Using r2SCAN in the unnamed plane-wave code, we calculate the electronic permittivity of 10 crystals that contain silicon one by one until a value of 4.79, within 0.20, is found. Prior to these calculations, the structures were relaxed with PBEsol. For each candidate, the band gap from earlier calculations is given in the table below.

| candidate | structure | band gap (eV) |
|---|---|---|
| Mg3Si2GeP3N3 | P31m | 1.972 |
| ZrSi3Ge2N8 | Pm | 2.944 |
| Ti2Si3C5 | P3m1 | 1.454 |
| ZrSi2N4 | R3m | 2.581 |
| HfSiC2 | P6_3mc | 1.297 |
| MgSiN2 | R-3m | 5.088 |
| Si2SnC3 | Imm2 | 1.402 |
| SiC | P3m1 | 2.372 |
| Si3N4 | P6_3/m | 4.979 |
| SiGe4SnN8 | R3m | 2.034 |

In crystals that contain silicon, as earlier results show, those with a larger band gap mostly have a lower electronic permittivity. The search is directed accordingly. Starting with SiGe4SnN8, we obtain an electronic permittivity of 6.27. The result lies above the target. Moving to a larger band gap, we calculate ZrSi3Ge2N8 (band gap 2.944 eV) and find 4.84. With this result, the crystal sought has been found, after two runs in total.